**Finding the share of Ga replaced by In that gives GaSb (zinc blende) the wanted mean nearest-neighbour distance**

Using PBEsol in VASP, we search for the share of Ga replaced by In that gives GaSb (zinc blende) a mean nearest-neighbour distance of 2.7884 Å, within 0.0200 Å. Only the settings 0, 25, 50, 75 and 100 % were available for the calculations.

We start at 50 %, which gives 2.7064 Å. Since the value is too low and one run leaves the direction open, we add a run at 0 %, giving 2.6469 Å. Since the result moved away from the target, we try the other side at 100 %. The result is 2.8240 Å. From the last two runs, a linear estimate gives about 80 %. We take the nearest available setting, 75 %, and obtain 2.7311 Å. The search ends without a match. The target of 2.7884 Å falls between the results for the neighbouring settings 75 % and 100 %, but both miss it by more than the tolerance. Of the two, 100 % comes closest with 2.8240 Å, and a straight line between them meets the target at about 90 %.

Below is the full list of runs from this part of the work, in chronological order.

```
share replaced (%)  mean nearest-neighbour distance (Å)
50                                               2.7064
0                                                2.6469
100                                              2.8240
75                                               2.7311
```